# Searching crystals that contain platinum for a chosen mean nearest-neighbour distance

Here the question is which of 10 crystals that contain platinum reaches a mean nearest-neighbour distance of 2.4040 Å, within 0.0200 Å. The candidates are calculated with CHGNet 0.3.0 in the chgnet package, one at a time. The mean atomic mass is already known for every candidate and is listed in the table below.

```
candidate     structure  mean atomic mass (u)
Be5Pt             F-43m                  40.0
PtSi               Pnma                 111.6
RbKPt2O3           R-3m                  80.4
AuPt3        Cu3Au type                 195.6
LuPtSb     half-Heusler                 163.9
In3Pt2            P-3m1                 146.9
ScPtSb     half-Heusler                 120.6
PdPt             P4/mmm                 150.8
PtSi2SnC2          Imm2                  65.7
Be2PtRu          P4/mmm                  78.5
```

Among crystals that contain platinum, earlier results show a general pattern: where the mean atomic mass is higher, the mean nearest-neighbour distance is mostly larger as well. This helps guide the search.

The first candidate is ScPtSb, with a mean nearest-neighbour distance of 2.7759 Å. This is above the target. A lower mean atomic mass should help. PtSi2SnC2 has a mean atomic mass of 65.7 u, and its result is 2.0202 Å. A linear estimate from the two most recent results suggests a mean atomic mass of roughly 93.6 u. The closest candidate left is RbKPt2O3, at 80.4 u, which yields 2.2945 Å. That is too low, so the next candidate should have a higher mean atomic mass: PtSi, at 111.6 u. It gives 2.4197 Å. So the answer is PtSi, with a value of 2.4197 Å. The search needed four runs.